Among 12 crystals of space group Pbam, I look for a formation energy of -0.88 eV/atom within 0.09 eV/atom. Each candidate is calculated in turn with r2SCAN in VASP 6.6.1.

Earlier calculations give the mean nearest-neighbour distance for each candidate, as summarised below.

```
candidate  mean nearest-neighbour distance (Å)
PbZrO3                                   2.156
Zn2SnO4                                  1.957
Ta2S5                                    2.293
Nb2Pd3Se8                                2.479
Ca5Ga2As6                                2.687
Ta2O5                                    1.863
Nb2Se5                                   2.422
Ca2SnO4                                  2.159
Ca2GeO4                                  2.031
Nb2Pd3Te8                                2.655
Ca2PbO4                                  2.227
Nb2S5                                    2.286
```

I guide the selection by a trend seen in earlier results for crystals of space group Pbam: a larger mean nearest-neighbour distance mostly comes with a higher formation energy. Ta2O5 is calculated first and gives -3.00 eV/atom. The value lies below the target, so I select Nb2Se5, with a larger mean nearest-neighbour distance of 2.422 Å. I find -0.56 eV/atom. From a linear estimate based on the last two results, I expect the target near a mean nearest-neighbour distance of 2.349 Å. The nearest remaining candidate is Ta2S5, at 2.293 Å, which yields -0.82 eV/atom. This crystal is the one sought, as its value is close enough to -0.88 eV/atom to meet the tolerance.